### Screening crystals that contain oxygen for a target minimum direct gap

The search covers 9 crystals that contain oxygen, and ends when a candidate with a minimum direct gap of 1.56 eV, within 0.20 eV, is found. Each HSE06+D3(BJ) calculation is done in VASP 6.6.1. The crystal structures were relaxed beforehand with PBEsol. The table below gives the known mean atomic mass of every candidate.

| candidate | mean atomic mass (u) |
|---|---|
| LaAlO3 (R-3c) | 43 |
| ZnO (wurtzite) | 41 |
| LaCO (C2/m) | 56 |
| Mg2SiO4 (spinel) | 20 |
| MgZnO2 (P3m1) | 30 |
| NaCuO (I4/mmm) | 34 |
| Cu5Ag3O4 (Cm) | 59 |
| ZnCdO2 (P3m1) | 52 |
| Li2O (antifluorite) | 10 |

In earlier results for crystals that contain oxygen, those with a higher mean atomic mass have mostly had a smaller minimum direct gap. This trend, which holds for crystals that contain oxygen, is used to guide the choice. The first calculation, for ZnO, gives a minimum direct gap of 2.51 eV. The result exceeds the target, so a crystal with a higher mean atomic mass is needed. ZnCdO2, with 52 u, gives 1.46 eV. With this result the crystal sought has been found, and the search ends.